### Locating the strain along [110] under uniaxial stress at which CoNiSi4 (I4_1/amd) reaches a set volume per atom

Using VASP with PBE, we vary the strain along [110] under uniaxial stress for CoNiSi4 (I4_1/amd) until its volume per atom comes to 12.981 Å³, within 0.009 Å³. We can run the calculation at -1.6, -0.8, 0, +0.8 and +1.6 %, but not at any other setting.

We start at +1.6 % and obtain 13.074 Å³. The current result is too high, and stretching a crystal usually gives it more volume. The search accordingly continues with +0.8 % and obtains 13.023 Å³.

A linear estimate from the last two runs puts the target near +0.14 %. We run at 0 %, the closest available setting, and obtain 12.976 Å³. With this, the target is met and the search is complete.